The strain normal to the plane of Fe3Ni2AgPt6 (C2/m) depends on the biaxial strain in the (010) plane. Target: 1.66 %, tolerance 0.30 %. Each run is a SevenNet-0 calculation in SevenNet. Runs are possible at -2.4, -1.2, +1.2 and +2.4 % only.

First run, at +2.4 %: −2.10 %. The value so far is too low. Since a crystal that is stretched in a plane usually gets thinner across it, the next setting is +1.2 %. It gives −1.17 %. The last two points, joined by a straight line, hit the target near −2.5 %. Next run: −2.4 %. Result: 3.22 %. A straight line through the last two runs reaches the target at about −1.1 %. The nearest available setting is −1.2 %. It gives 1.46 %. The result is close enough to 1.66 %. The search ends here, after four runs.